We look for the thickness of a film with (110) faces that brings the mean nearest-neighbour distance of ZnS (zinc blende) to 2.3020 Å, allowing a deviation of 0.0030 Å. Each run uses PET-MAD-S 1.6 in UPET. Runs are possible at 3.8, 7.6, 11.4 and 15.2 Å and at no other setting.

The search begins with a run at 11.4 Å, which gives 2.2891 Å.

Since the result is too low and one point alone does not give a direction, a second run follows at 15.2 Å. The result is 2.3003 Å.

This meets the target of 2.3020 Å within the tolerance, and the search ends.